The aim is the strain along [0001] under uniaxial stress that brings the transverse strain of TiCo6SiGe5 (P-6m2) to -0.6 %, within 0.1 %. Calculations with SevenNet-l3i5 in SevenNet 0.13.0 answer this. The accessible settings are limited to -2, -1, +1 and +2 %.

At -2 %, the first run yields 0.6 %. The current value is too high, and a crystal that is stretched in one direction usually shrinks across it. Accordingly, -1 % is tried next and yields 0.3 %. From a straight line through the last two results, the target lies at about +2.0 %. We run at +2 %, the nearest setting available, and obtain -0.6 %. The target of -0.6 % is thus met within tolerance, after three runs.

The table below gives every run in chronological order.

```
strain (%)  transverse strain (%)
-2                            0.6
-1                            0.3
2                            -0.6
```